Among 13 crystals of space group I4/m, I look for one with a minimum direct gap of 2.30 eV, allowing 0.10 eV either way. Each candidate is calculated separately with LDA in GPAW.

For each candidate, the formation energy is known from earlier calculations and is given here.

| candidate | formation energy (eV/atom) |
|---|---|
| Sr2ZnWO6 | -2.8372 |
| TiSnPb2O6 | -2.1602 |
| Ca2ZnWO6 | -2.7993 |
| Sr2TaBiO6 | -2.8506 |
| Sr2HfTiO6 | -3.6201 |
| Li2BiCl5 | -1.5266 |
| Li2LuCl5 | -2.1509 |
| Sr2HfSnO6 | -3.1786 |
| Sr2ZrHfO6 | -3.7046 |
| Mg2ZrSnS2O4 | -1.9708 |
| ZrSnPb2S2O4 | -1.7044 |
| Li2PCl5 | -1.2290 |
| Sr2TaGaO6 | -3.1507 |

Within crystals of space group I4/m, the earlier data show that a higher formation energy usually means a smaller minimum direct gap. This guides which crystal I look at next.

For Sr2ZrHfO6, the first crystal I calculate, the result is 3.90 eV. Since the value is too high, I choose a crystal with a higher formation energy, namely Sr2ZnWO6 at -2.8372 eV/atom. Its result is 3.18 eV. A straight line through the last two results puts the target at a formation energy of about -1.7770 eV/atom. Of the crystals left, ZrSnPb2S2O4 comes nearest, with -1.7044 eV/atom, and it gives 0.96 eV. If I draw a straight line through the last two results, the target falls at a formation energy of about -2.3882 eV/atom. The closest remaining candidate is TiSnPb2O6, at -2.1602 eV/atom, and it yields 2.34 eV. This is the crystal I was looking for, so the search ends here.